The search seeks, among 9 films that contain nitrogen, one with an ionisation energy of 5.5 eV to within 0.1 eV, calculating each candidate in turn with PBE+D3 in SIESTA. Before these calculations, the structures were relaxed with PBE. The band gap of each candidate, known from earlier calculations, is listed below.

| candidate | crystal structure | film | band gap (eV) |
|---|---|---|---|
| GaN(10-10) | wurtzite | 11.2 Å | 1.52 |
| Si3N4(0001) | P6_3/m | 4.4 Å | 1.16 |
| NaGeN(11-20) | P6_3mc | 4.7 Å | 1.23 |
| GaAlN2(010) | Cm | 6.3 Å | 2.27 |
| AlCuNCl(11-20) | P3m1 | 9.7 Å | 1.44 |
| Mg2SiSnN4(100) | I-4 | 4.7 Å | 0.74 |
| Al2InN3(11-20) | P3m1 | 4.9 Å | 0.78 |
| AlN(11-20) | wurtzite | 9.4 Å | 3.04 |
| ZnGeN2(100) | Pna2_1 | 11.0 Å | 1.11 |

Candidates are selected according to a trend among films that contain nitrogen: earlier results show that a larger band gap mostly goes with a higher ionisation energy. The first candidate, AlN(11-20), gives an ionisation energy of 5.8 eV. Too high, so the search turns to a smaller band gap, choosing GaN(10-10) (1.52 eV), which gives 5.5 eV. This crystal meets the criterion, and the search concludes after two runs.